# Searching films with (001) faces for a wanted ionisation energy

Our aim was to find a candidate among 9 films with (001) faces with an ionisation energy within 0.09 eV of 7.81 eV. The calculations were done one crystal at a time in VASP 6.6.1 with PBE. For the crystal structures we relied on a previous relaxation done with r2SCAN.

Here are the band gaps of all the candidates, as found in earlier calculations.

```
candidate	crystal structure	film	band gap (eV)
ZrO2(001)	P2_1/c	7.8 Å	3.86
YSc4N5(001)	I4/m	9.1 Å	0.17
HfO2(001)	Pbca	15.2 Å	3.78
LuVO4(001)	I4_1/a	5.5 Å	2.97
SiO2(001)	rutile	5.3 Å	4.37
Sc2TaNbO8(001)	Immm	10.3 Å	2.03
InI(001)	Cmcm	4.7 Å	2.05
ZrHfO4(001)	P-42_1m	12.9 Å	3.58
Si(001)	diamond	8.2 Å, H-capped	1.49
```

Among films with (001) faces, earlier results show that a higher ionisation energy is mostly found where the band gap is larger. This guided our choice.

We started with InI(001), which gives 5.34 eV.

That falls short of the target. Moving to a larger band gap, we tried SiO2(001) at 4.37 eV, which gives 7.85 eV.

This matches 7.81 eV within the tolerance, so the search is over.